### Screening crystals of space group Pnma for a target volume per atom

Which of 11 crystals of space group Pnma has a volume per atom of 14.96 Å³, within 0.90 Å³? I calculate the volume per atom candidate by candidate with PET-OMat-S in UPET.

For every candidate I already have the mean atomic mass:

```
candidate  mean atomic mass (u)
MgSiO3                     20.1
MnCoP                      48.3
Sc2Se3                     65.4
YP2                        50.3
ZrTe                      109.4
HfMnSi                     87.2
ZrSi                       59.7
NiS2                       40.9
SrHgO2                     80.1
Ca2Pb                      95.8
CsSnBr3                    98.3
```

For crystals of space group Pnma, earlier results show the mean atomic mass and the volume per atom mostly rising together: a higher mean atomic mass, a larger volume per atom. I choose the candidates with this in mind.

The first candidate is ZrSi, which gives 17.72 Å³. Too high. The next candidate has a lower mean atomic mass: YP2 (50.3 u). The result is 18.95 Å³. The result for YP2 went against the expected direction, so the mean atomic mass is not all that matters. I carry on with the search. With the result above the target, I go to a lower mean atomic mass and calculate NiS2 (40.9 u). It gives 15.45 Å³. The result is close enough to 14.96 Å³, so this crystal is my answer.